**Finding the biaxial strain in the plane normal to [001] that gives YN (rock salt) a wanted band gap**

The aim is to find the biaxial strain in the plane normal to [001] at which YN (rock salt) has a band gap of 0.10 eV, to within 0.01 eV. Runs are made with PBE in the unnamed plane-wave code. Possible runs are restricted to the settings -3.07, -1.87, -0.18 and 0 %.

At 0 % the result is 0.21 eV. First run: extreme setting, value too high. Only the settings on one side remain, so -1.87 % comes next. Result: 0.10 eV. With this, the target 0.10 eV is met within the tolerance. The search is complete.